Let's find which strain along [0001] under uniaxial stress brings the mean nearest-neighbour distance of ScInN2 (R-3m) to 2.2587 Å, within 0.0010 Å. The calculations use PET-MAD-S 1.6 in UPET. We can only run the calculation at a fixed set of settings, namely -3, -1.5, 0, +1.5 and +3 %.

The first run, at 0 %, gives 2.2696 Å.

The current value is too high. It is known that stretching a crystal usually moves its atoms apart. Following that, the next setting is −3 %, with a result of 2.2581 Å. So the result falls within the tolerance, and the search is finished after two runs.